Using PBEsol in VASP, we searched for the biaxial strain in the (0001) plane at which MgZnSeS (P3m1) has a band gap of 1.884 eV, within 0.005 eV. Only -1.2, 0, +1.2 and +2.4 % are available as settings for the runs.

The first run, at 0 %, gives 1.917 eV. Since the result is too high, we tried -1.2 % to see the trend. It gives 1.930 eV.

A straight line through the last two runs points to about +3.0 %. The run at +2.4 %, the nearest setting, gives 1.834 eV. The results at 0 % and +2.4 % bracket the target. A run at +1.2 %, between them, gives 1.884 eV. This is within the tolerance, and the search ends.

The following table gives every run, in the order in which it was carried out.

| strain (%) | band gap (eV) |
|---|---|
| 0 | 1.917 |
| -1.2 | 1.930 |
| 2.4 | 1.834 |
| 1.2 | 1.884 |